We want the volume per atom of Ge3Sn3N8 (P-6) to be 24.96 Å³, within 0.30 Å³. The question is which share of N replaced by P gives this. Calculations with PBEsol in the unnamed code answer it. The allowed settings are 0, 25, 62.5, 87.5 and 100 %. We cannot run a calculation at any other setting.

We start at 25 %. The result is 17.41 Å³.
This is too low. One run does not show which way to go. So a second run is made at 0 %. It gives 14.21 Å³.
The last two runs define a straight line. On it, the target lies at roughly 84 %. The closest setting we can use is 87.5 %, which gives 25.00 Å³.
The target of 24.96 Å³ is reached within the tolerance. The search ends after three runs.

All runs so far are collected in the following table, in order.

| share replaced (%) | volume per atom (Å³) |
|---|---|
| 25 | 17.41 |
| 0 | 14.21 |
| 87.5 | 25.00 |